The task is to identify which of 9 crystals of space group Pm has a band gap of 1.89 eV within 0.05 eV. Candidates are calculated one after another with LAK, using VASP. Prior to these calculations, all structures had been relaxed with r2SCAN+rVV10.

The candidates are listed below together with their mean atomic masses, which are known in advance.

| candidate | mean atomic mass (u) |
|---|---|
| WMo3Se3S5 | 72.41 |
| ReSnTe2Se2 | 119.68 |
| WMo3Te4Se3S | 104.26 |
| PtReTe2Se2 | 132.41 |
| WMo3Te5Se3 | 112.22 |
| Ge2Sn2Se3S | 81.46 |
| WMo3Te3Se3S2 | 96.29 |
| WMoO6 | 46.97 |
| WMo3TeSe3S4 | 80.37 |

Earlier results for crystals of space group Pm show that those with a higher mean atomic mass mostly have a smaller band gap. This was used to guide the choice of candidates.

The first candidate is WMo3TeSe3S4, for which a band gap of 0.99 eV is obtained.

A crystal with a lower mean atomic mass is required because the result lies below the target. WMoO6, with a mean atomic mass of 46.97 u, is calculated next and gives 1.90 eV.

This is within the tolerance of the target, 1.89 eV, and this crystal is therefore identified as the one sought. The search ended after two runs.